### Biaxial strain in the (001) plane required for a target mean nearest-neighbour distance in TiFePbBiO6 (Imm2)

The target is a mean nearest-neighbour distance of 1.988 Å for TiFePbBiO6 (Imm2), within 0.001 Å, and the setting to be found is the biaxial strain in the (001) plane. All runs use PBEsol in VASP. Runs are possible at 0, +1, +2 and +3 % and at no other setting.

The search begins at 0 %. The result is 1.975 Å.

The value so far is too low. Since stretching a crystal usually moves its atoms apart, the next run moves to +2 %, which gives 1.984 Å.

The straight line through the last two points crosses the target at about +2.9 %. Running at +3 %, the closest available setting, gives 1.990 Å.

Since +2 % and +3 % are adjacent settings and their results enclose 1.988 Å without meeting the tolerance, no setting satisfies the search. The nearest result, 1.990 Å, belongs to +3 %. Linear interpolation between the two results suggests about +2.7 % for 1.988 Å.